## Crystals that contain indium selected by their shear modulus

Using PET-OMat-S in UPET, we calculate the shear modulus of 12 crystals that contain indium one at a time until one reaches 30.8 GPa, within 3.0 GPa. As a starting point, the following table gives the mean nearest-neighbour distance of each candidate, taken from earlier calculations.

```
candidate	structure	mean nearest-neighbour distance (Å)
Y2Sc2InN5	C2/m	2.3062
Sc2AlInN4	R-3m	2.2100
AlGa3In2Sb4As2	Cm	2.6321
InNi2Cu	Amm2	2.5552
Al2InB3As6	Cm	2.2121
In7As2P3N2	Imm2	2.4527
ScIn5N6	P31m	2.1541
Al5InAs4P2	Pmm2	2.4580
InTlCu2Se2S2	C2	2.4138
In3Ni2Cu2Sn	Pmm2	2.6034
CuInS2	I-42d	2.3731
Ga2InSbAs2	Imm2	2.5604
```

Earlier results for crystals that contain indium show that those with a larger mean nearest-neighbour distance mostly have a lower shear modulus. This trend guides the choice among the candidates.

For Sc2AlInN4, the first candidate, the calculated shear modulus is 108.7 GPa.

As the value is too high, the next candidate should have a larger mean nearest-neighbour distance. For AlGa3In2Sb4As2, with 2.6321 Å, the calculation gives 26.1 GPa.

Fitting a straight line to the last two results places the target at a mean nearest-neighbour distance of about 2.6081 Å. Among those left, In3Ni2Cu2Sn with 2.6034 Å comes closest, and the calculation returns 25.4 GPa.

The result for In3Ni2Cu2Sn moved away from the target, against the rule of thumb, so the mean nearest-neighbour distance is evidently not all that matters. The search continues. Since the value is too low, we move to a crystal with a smaller mean nearest-neighbour distance, namely InNi2Cu at 2.5552 Å. Its result is 47.6 GPa.

Drawing a straight line through the two most recent results, the target corresponds to a mean nearest-neighbour distance of roughly 2.5917 Å. Of the candidates left, Ga2InSbAs2 (2.5604 Å) is nearest, and its result is 28.1 GPa.

The search thus ends with this crystal, which matches the target of 30.8 GPa within the tolerance. In total it took five runs.